The aim is to identify, among 10 tellurium vacancies, a crystal whose defect formation energy is 2.997 eV to within 0.070 eV. Candidates are calculated one after another with PET-OMAD-S+D3(BJ) using UPET. The maximum shift of a host atom of each candidate is known from earlier calculations and is listed below.

```
candidate     crystal structure                                                                  defect  max. shift of a host atom (Å)
Zn5Te2S3                     C2                                            Te vacancy, cell of 39 atoms                          0.943
Al2TeSe                     R3m                                            Te vacancy, cell of 27 atoms                          0.532
BiSb3Te6                    R3m                              Te vacancy (site 6 of 6), cell of 29 atoms                          0.185
Zn3Te2S                    P3m1                              Te vacancy (site 2 of 4), cell of 35 atoms                          0.713
SnBiSbTe4                     –             Te vacancy (next to 3 Sb and 3 Sn), sheet, cell of 27 atoms                          0.478
InSbTe2Se                     –                      Te vacancy (next to 3 Sb), sheet, cell of 34 atoms                          0.401
Sb2As2Te3Se3                R3m                              Te vacancy (site 2 of 3), cell of 29 atoms                          0.227
In4TeSeS2                  P3m1  Te vacancy, −1.5% biaxial strain in the (0001) plane, cell of 31 atoms                          0.442
PbBi4Te7                  P-3m1                              Te vacancy (site 3 of 4), cell of 35 atoms                          0.284
CdTe                   wurtzite                                            Te vacancy, cell of 35 atoms                          0.917
```

For tellurium vacancies, earlier results indicate that maximum shift of a host atom and defect formation energy mostly rise together. Candidates with a larger maximum shift of a host atom are therefore expected to have a higher defect formation energy.

1. The first candidate is the Te vacancy in PbBi4Te7, with a defect formation energy of 1.614 eV.
2. Too low, so the search moves to a larger maximum shift of a host atom. The Te vacancy in CdTe, with 0.917 Å, gives 2.417 eV.
3. Since the result is below target, the Te vacancy in Zn5Te2S3 is chosen for its larger maximum shift of a host atom of 0.943 Å. It gives 3.042 eV.

With this result the target of 2.997 eV is met within the tolerance, and this crystal is therefore the answer.